Task: find the biaxial strain in its plane at which C (single layer) has a maximum zone-centre phonon frequency without LO shift of 1137.04 cm⁻¹, within 6.00 cm⁻¹. The runs use CHGNet 0.3.0 in the chgnet package. The choice of setting is limited to -2.4, -1.2, 0, +1.2 and +2.4 %.

The first run is at 0 %. It gives 1228.87 cm⁻¹.

The result is too high. To find which way to go, the next run is at -2.4 %. It gives 1336.50 cm⁻¹.

From the last two runs, a straight line puts the target at about +2.0 %. The nearest setting is +2.4 %. There we get 1123.90 cm⁻¹.

One result at 0 % and one at +2.4 % lie on either side of the target. So we run at +1.2 %. The result is 1138.99 cm⁻¹.

This is within the tolerance. The search ends.

To hit 1137.04 cm⁻¹ exactly, interpolation suggests a setting of about +1.36 %.